**Tuning the volume per atom of Al (fcc) by pressure**

To establish the pressure at which the volume per atom of Al (fcc) equaled 16.2 Å³ to within 0.1 Å³, a series of PBEsol calculations was run in Quantum ESPRESSO. Only the settings 0, 4, 8 and 16 GPa were available for the calculations.

The search began at 16 GPa, which gave 14.0 Å³. The next step followed from the fact that pressure lowers the volume per atom. Given that the value so far was too low, 8 GPa was evaluated and produced 14.9 Å³. A straight line through the last two runs reached the target at about −3.6 GPa. The nearest available setting, 0 GPa, gave 16.2 Å³. This value fell within the tolerance, so the search was concluded after three runs.

The runs described above were made in the order shown below.

| pressure (GPa) | volume per atom (Å³) |
|---|---|
| 16 | 14.0 |
| 8 | 14.9 |
| 0 | 16.2 |